For BN (wurtzite), we searched for the strain along [0001] under uniaxial stress yielding a volume per atom of 5.935 Å³ within 0.008 Å³, with each run calculated at the PBEsol level in VASP 6.6.1. Runs can be carried out only at 0, +1, +2 and +3 %, with no intermediate settings.

Starting at 0 %, we obtain 5.886 Å³.

So far the value is too low. It is known that stretching a crystal usually gives it more volume, and the search therefore continues with +1 %, for which we obtain 5.938 Å³.

The value is within the tolerance, which ends the search.

By interpolating between the calculated points, we estimate that exactly 5.935 Å³ is reached near +0.94 %.